The question is at which biaxial strain in the (0001) plane the in-plane stress of ScAlN2 (P3m1) reaches −4.24 GPa, within 0.70 GPa. We answer it with r2SCAN calculations in VASP. Runs exist for -3, -1.5, +1.5 and +3 %. Those are the only settings we can pick from.

Our first setting is +3 %, and it gives 5.32 GPa. The current value is too high. It is known that more stretching needs more tensile stress. Following that, the next setting is +1.5 %, with a result of 3.17 GPa.

If we draw a straight line through the last two runs, it reaches the target at about −3.7 %. The nearest setting we can use is −3 %, and that gives −8.65 GPa. Using a straight line through the two latest runs, we'd expect the target at about −1.3 %. We run the nearest setting, −1.5 %, and get −3.88 GPa. So the result falls within the tolerance, and the search is finished after four runs.